LaPt5 (P6/mmm): determination of the strain along [1-100] under uniaxial stress required for a specified uniaxial stress

We require the strain along [1-100] under uniaxial stress that brings the uniaxial stress of LaPt5 (P6/mmm) to 1.5 GPa (tolerance 0.3 GPa). Runs were made with VASP 6.6.1 at the r2SCAN level. For this study, calculations are possible at -1.6, -0.8, +0.8 and +1.6 % and at no other setting.

The first run, at +1.6 %, gives 2.8 GPa. With the current result too high, the search moves to +0.8 %, because more stretching needs more tensile stress. The new value is 1.5 GPa. That is close enough to the target, and the search stops at this point.